Task for HfTiO4 (P-42_1m): tune the biaxial strain in the (001) plane until the in-plane stress hits 5.21 GPa, within 0.60 GPa. All runs use PET-MAD-S 1.6 in UPET 0.3.1. The only settings we can calculate are -1.6, -0.8, +0.8 and +1.6 %.

The run at +0.8 % gives 2.83 GPa.

We know that more stretching needs more tensile stress. With the value too low, the next setting is +1.6 %, and it returns 5.48 GPa.

That is within the tolerance. The search takes two runs in total.

For exactly 5.21 GPa, interpolation between runs suggests about +1.518 %.